Crystals that contain phosphorus: search for a set minimum optical phonon frequency

The aim was to find which of 8 crystals that contain phosphorus had a minimum optical phonon frequency of 149 cm⁻¹, within 3 cm⁻¹. The minimum optical phonon frequency was calculated with PET-OMat-S in UPET, one candidate at a time. Values of the bulk modulus, taken from earlier calculations, were available for all candidates and are listed below.

```
candidate    structure  bulk modulus (GPa)
Al2In3As2P3         Cm                61.8
Al4In2P5N           Cm                77.2
Ga3In3As4P2         Cm                55.3
Si3P2N2         P2_1/m                99.4
PtP2              C2/c               125.7
Al7Sb4P3          Imm2                60.0
In4SbAs2P         Amm2                45.7
Zr2PN             R-3m               176.7
```

For crystals that contain phosphorus, earlier results showed that the minimum optical phonon frequency was mostly higher where the bulk modulus was higher. The search made use of this.

Calculation began with Ga3In3As4P2, whose minimum optical phonon frequency came out at 42 cm⁻¹.

Since the value was below the target, the search moved to a higher bulk modulus with PtP2, at 125.7 GPa, which gave 106 cm⁻¹.

Following a straight line through the two latest results, the target lay at a bulk modulus of about 173.0 GPa. Zr2PN, at 176.7 GPa, was the nearest of those left and gave 148 cm⁻¹.

With this result, the crystal that had been sought was found after three runs.